Problem: 16 crystals of space group P2_1/c are candidates for a minimum direct gap of 2.760 eV, within 0.200 eV. We calculate them one by one with mBJ in VASP. All crystal structures had first been relaxed with r2SCAN.

The table below lists the mean atomic mass of each candidate, known in advance.

<table>
<tr><th>candidate</th><th>mean atomic mass (u)</th></tr>
<tr><td>GeS2O6</td><td>25.86</td></tr>
<tr><td>LuYAl2O6</td><td>41.38</td></tr>
<tr><td>SnSiO4</td><td>35.13</td></tr>
<tr><td>HfO2</td><td>70.16</td></tr>
<tr><td>Ba2Bi2O5</td><td>85.85</td></tr>
<tr><td>LaLuAl2O6</td><td>46.38</td></tr>
<tr><td>Na2Zn2O3</td><td>32.11</td></tr>
<tr><td>GeTe2O6</td><td>47.09</td></tr>
<tr><td>ZrO2</td><td>41.07</td></tr>
<tr><td>MgSiO3</td><td>20.08</td></tr>
<tr><td>BaZrAl2O6</td><td>37.85</td></tr>
<tr><td>GeSe2O6</td><td>36.29</td></tr>
<tr><td>YNbO4</td><td>40.97</td></tr>
<tr><td>K6Si2O7</td><td>26.85</td></tr>
<tr><td>HfSnO4</td><td>60.20</td></tr>
<tr><td>IrAs2</td><td>114.02</td></tr>
</table>

For crystals of space group P2_1/c, earlier results show that those with a higher mean atomic mass mostly have a smaller minimum direct gap, so the choice follows mean atomic mass. Candidate 1 is GeTe2O6, which gives 5.136 eV. Since the value is too high, HfO2 follows, its mean atomic mass being higher at 70.16 u. It yields 5.779 eV. Against the rule of thumb, HfO2 lands further from the target. Clearly mean atomic mass alone does not decide, and we continue. Since the value is too high, IrAs2 follows, its mean atomic mass being higher at 114.02 u. It yields 1.207 eV. Since the value is too low, Ba2Bi2O5 follows, its mean atomic mass being lower at 85.85 u. It yields 2.838 eV. This is the crystal sought, found after four runs.